**The share of S replaced by Te at which W2MoSe3S3 (single layer) attains a given lattice parameter b**

The share of S replaced by Te is sought at which W2MoSe3S3 (single layer) has a lattice parameter b of 16.834 Å, within 0.070 Å, using calculations with Stillinger-Weber in LAMMPS 22 Jul 2025. Calculations are available only at 0, 33.3, 66.7 and 100 %.

A first calculation at 0 % gives 16.653 Å.

The first run, at the extreme end of the available settings, gives a value below the target, so only the settings on one side remain. The next is 33.3 %, which gives 17.026 Å. Between the neighbouring settings 0 % and 33.3 % the value passes through the target of 16.834 Å, but neither result is within the tolerance. Of the two, 0 % comes closest, with 16.653 Å. Interpolating linearly, the target would be reached near 16 %.